Calculations with DD-RSH-CAM, run in the unnamed plane-wave code, were used to find the share of Mg replaced by Sb that brings the gap between filled and empty levels of Mg2PN3 (Cmc2_1) to 6.19 eV, allowing a deviation of 0.20 eV. Structural relaxation was done separately, with HSE06, prior to the calculations reported here. Calculations for this entry are available only at 0, 6.25, 12.5 and 25 %.

At 6.25 %, the starting point, the calculation yields 2.40 eV.
This is too low, and since a single run does not show which way to go, a second one is made at 25 %, giving 1.46 eV.
This went the wrong way. At 0 %, on the other side, the result is 6.11 eV.
With this the result falls inside the tolerance, so no further runs are needed.